Adjusting pressure to obtain a given lattice parameter a for ZrPbN2 (P3m1)

I want to find the pressure at which ZrPbN2 (P3m1) has a lattice parameter a of 3.471 Å, within 0.003 Å. For this, I run LDA calculations in VASP 6.6.1. I can run the calculations only at the following settings: 0, 1.5, 3, 4.5 and 6 GPa.

The first run, at 0 GPa, gives 3.485 Å. The result so far is too high. Since pressure usually shortens the lattice parameters, I move to 1.5 GPa, which gives 3.471 Å. With this the target is met, and I close the search after two runs.